### Dependence of the volume per atom of TiO2 (P4_2/mnm) on strain along [001] under uniaxial stress

A target volume per atom of 10.84 Å³ for TiO2 (P4_2/mnm), within 0.01 Å³, is approached by varying the strain along [001] under uniaxial stress, with each run computed using revPBE in Quantum ESPRESSO. Only the settings 0, +1, +2 and +3 % were accessible to the calculations.

A value of 10.90 Å³ results from the initial calculation at +3 %. The value obtained so far was too high. Since stretching a crystal usually gives it more volume, the search was moved to +2 %, where 10.87 Å³ was obtained.

Linear estimation based on the last two runs gives a setting of about +1.0 %. The run at +1 %, the closest available, results in 10.84 Å³. With this value, the target of 10.84 Å³ is reached within the tolerance after three runs, and the search was stopped.

All runs described above are listed in the table below in the order in which they were performed.

```
strain (%)  volume per atom (Å³)
3                          10.90
2                          10.87
1                          10.84
```